Screening crystals that contain magnesium for a target transverse speed of sound

This entry searches 11 crystals that contain magnesium for a transverse speed of sound of 2.778 km/s within 0.070 km/s, calculating one candidate at a time by PET-OMat-S in UPET 0.3.1. I list the volume per atom of each candidate as found in earlier calculations.

```
candidate            volume per atom (Å³)
Mg2Hg2Ge3PbAs8 (C2)                  27.2
Mg3SnPb2Se6 (C2/m)                   25.1
Mg4OsN4 (P-43m)                      12.7
MgPb2Te2Se (P-3m1)                   30.6
Mg6TeSe5 (C2/m)                      21.9
Mg5Cd2Se7 (Immm)                     21.8
Mg4SnTeSe4 (R3m)                     23.4
MgMnSe2 (P-4m2)                      26.3
Mg2TeSe (P-6m2)                      23.9
MgZn2CdS4 (Amm2)                     22.3
NaLiMgMn3O8 (R3m)                    11.0
```

I choose candidates with the help of earlier results for crystals that contain magnesium: in these, the volume per atom and the transverse speed of sound mostly move in opposite directions, so a larger volume per atom points to a lower transverse speed of sound.

For Mg4OsN4, the first candidate, the result is 3.637 km/s.

That is too high, so I turn to a crystal with a larger volume per atom: Mg5Cd2Se7, whose volume per atom is 21.8 Å³. It gives 2.740 km/s.

This crystal fits 2.778 km/s, and it ends the search after two runs.